The strain along [0001] under uniaxial stress at which the transverse strain of MnCo (WC type) reaches 0.321 %, within 0.070 %, is determined from calculations with r2SCAN in VASP. The settings accessible to the calculations are restricted to -3, -1.5, +1.5 and +3 %.

The search is started at +3 %, which yields −0.607 %.
The last value was found to be too low. This points to the side of +1.5 %, because a crystal that is stretched in one direction usually shrinks across it, and a value of −0.322 % was obtained with that setting.
A straight line through the last two results reaches the target at about −1.9 %. The nearest available setting, −1.5 %, gives 0.367 %.
Since the deviation from 0.321 % is within the tolerance, this setting was accepted and the search was terminated after three runs.